## On the biaxial strain in the (001) plane required for a prescribed density of TiAl3 (I4/mmm)

The question addressed here is at which biaxial strain in the (001) plane the density of TiAl3 (I4/mmm) reaches 3.387 g/cm³, within 0.004 g/cm³. It is answered by SevenNet-l3i5 calculations in SevenNet 0.13.0. The set of settings at which runs are possible is limited to -0.75, 0, +0.75 and +1.5 %.

The first run, at 0 %, gives 3.363 g/cm³.

The current value is too low. It is known that stretching a crystal usually lowers its density. The search therefore moves to -0.75 %, which yields 3.390 g/cm³.

The target, 3.387 g/cm³, is thus reached within the tolerance after two runs.

From interpolation between the calculated points, a value of exactly 3.387 g/cm³ corresponds to about -0.667 %.